# Finding the biaxial strain in the (10-10) plane that gives Ta2NbN3 (P-6) a target density

At which biaxial strain in the (10-10) plane does the density of Ta2NbN3 (P-6) come to 12.20 g/cm³, within 0.02 g/cm³? Calculations with PBE in VASP answer the question. The data set contains runs at -2.25, -1.5, -0.75 and 0 % only.

At 0 %, the first calculation yields 11.90 g/cm³. So far the result is too low. Because stretching a crystal usually lowers its density, the next run uses −0.75 % and obtains 12.01 g/cm³. From a linear estimate through the last two points, the target lies near −2.05 %. We take −2.25 %, the nearest setting, and get 12.24 g/cm³. The target lies between the results at −2.25 % and −0.75 %, so the next run goes to −1.5 %, between them. It gives 12.13 g/cm³. Between −2.25 % and −1.5 % the result passes the target of 12.20 g/cm³, but both values stay outside the tolerance and no further setting is available. The best result is 12.24 g/cm³, at −2.25 %. A straight line through the two results reaches the target at about −1.98 %.